**PtSn (NiAs type): pressure needed for a chosen volume per atom**

This search looks for the pressure that brings the volume per atom of PtSn (NiAs type) to 20.77 Å³, within 0.05 Å³, using LAK in VASP 6.6.1. We can run at 0, 2, 4 and 6 GPa, nothing in between.

The first run, at 0 GPa, gives 21.09 Å³. Pressure lowers the volume per atom. With the current value too high, that points to 4 GPa, which gives 20.45 Å³. Drawing a straight line through the last two results puts the target near 2.0 GPa. Next run at 2 GPa, the nearest available, gives 20.75 Å³. Close enough to 20.77 Å³, and the search stops here.